# Which of the crystals of the CsCl type comes closest to the wanted Fermi velocity

Among 10 crystals of the CsCl type, one is sought whose Fermi velocity equals 16.126 ×10⁵ m/s to within 0.500 ×10⁵ m/s. Candidates are calculated one by one with r2SCAN+rVV10 in VASP 6.6.1. Prior to the calculations, each structure was relaxed using r2SCAN.

The table gives the known mean atomic mass for every candidate.

| candidate | mean atomic mass (u) |
|---|---|
| CdAu | 155 |
| SiSn | 73 |
| TiMo | 72 |
| WMo | 140 |
| ScAg | 76 |
| TiRu | 74 |
| CdAg | 110 |
| MgPt | 110 |
| FeSi | 42 |
| AlRu | 64 |

Among crystals of the CsCl type, a higher mean atomic mass has mostly gone with a higher Fermi velocity in earlier results. The choice of candidates follows this.

For the first candidate, CdAg, the calculated Fermi velocity is 15.624 ×10⁵ m/s. To raise the value, a candidate with a higher mean atomic mass is taken: WMo, at 140 u. The result is 6.596 ×10⁵ m/s. Contrary to the expected tendency, WMo lies further from the target than before. The mean atomic mass alone does not decide the outcome, and the search goes on. A value below the target calls for a higher mean atomic mass. The choice is CdAu, whose mean atomic mass is 155 u, and its result is 15.798 ×10⁵ m/s. The result matches the target of 16.126 ×10⁵ m/s within the tolerance. This crystal is the one looked for.